We search for the share of Si replaced by Sn that gives Si5Ge4C (Imm2) a volume per atom of 23.174 Å³ within 0.400 Å³. The volume per atom is calculated with PET-OMat-S in UPET. Only the settings 0, 40, 60, 80 and 100 % are available for calculation.

At 100 %, the first run yields 26.803 Å³. At the starting setting, which lies at one end of the range, the value came out too high. All remaining candidates lie on one side of this setting. Of these, 80 % was run next. Its result is 24.895 Å³. A straight line through the last two runs reaches the target at about 62 %. The nearest available setting is 60 %, which gives 23.164 Å³. This is within the tolerance. The search is complete.